Question: at which biaxial strain in the (010) plane does the volume per atom of Si7Ge (Cm) reach 20.55 Å³, within 0.05 Å³? Calculations with MACE-MPA-0 in MACE answer it. Calculations can be done at -1.6, -0.8, 0, +0.8 and +1.6 % and at no other settings.

First run at 0 %: 20.77 Å³.

Because stretching a crystal usually gives it more volume, a value that is too high points to −1.6 % as the next setting. It gives 20.31 Å³.

A straight line through the two latest runs hits the target at about −0.77 %. At −0.8 %, the nearest available setting, the result is 20.54 Å³.

This meets the target of 20.55 Å³ within tolerance, and no further runs are needed.